This section locates the biaxial strain in the (001) plane at which the calculated density of SiC (zinc blende) equals 3.225 g/cm³, within 0.007 g/cm³. All runs use PBE in CP2K 2026.2. The accessible settings are restricted to -3, -2, -1 and 0 %.

Starting from 0 %, the calculation gives 3.184 g/cm³. The value obtained so far is too low. It is known that stretching a crystal usually lowers its density, so the search moves to -1 % and obtains 3.229 g/cm³. The result is close enough to the target of 3.225 g/cm³, so no further runs are needed. An interpolation between runs gives about -0.91 % for exactly 3.225 g/cm³.